### Tuning the in-plane stress of Mn2Co2N (P4/mmm) by biaxial strain in the (110) plane

To find the biaxial strain in the (110) plane at which Mn2Co2N (P4/mmm) has an in-plane stress of −7.2 GPa within 0.7 GPa, runs at several settings are calculated with PBEsol in SIESTA. Calculations are available only at -2, -1, +1 and +2 %.

The first run, at +1 %, gives 3.1 GPa.

The value found up to this point is too high. More stretching needs more tensile stress, so the search moves to −1 %, where the result is −3.5 GPa.

Drawing a straight line through the last two results puts the target near −2.1 %. The run is made at −2 %, the nearest available setting, and gives −7.3 GPa.

Since the value is now within the tolerance, no further runs are needed. The search took three runs in all.